## The biaxial strain in its plane at which Sb2S3 (single layer) reaches a desired electron affinity

We look for the biaxial strain in its plane that brings the electron affinity of Sb2S3 (single layer) to 5.33 eV, within 0.02 eV, using PBEsol calculations in GPAW. Only the settings -1, -0.5, 0, +0.5 and +1 % are available for calculation.

Starting at 0 %, we get 5.17 eV. Too low. To find the direction, we add a run at -0.5 % and obtain 5.08 eV. A straight line through the last two runs reaches the target at about +0.89 %. The nearest available setting is +1 %, and it gives 5.32 eV. That meets the target of 5.33 eV within the tolerance, so no further runs are needed.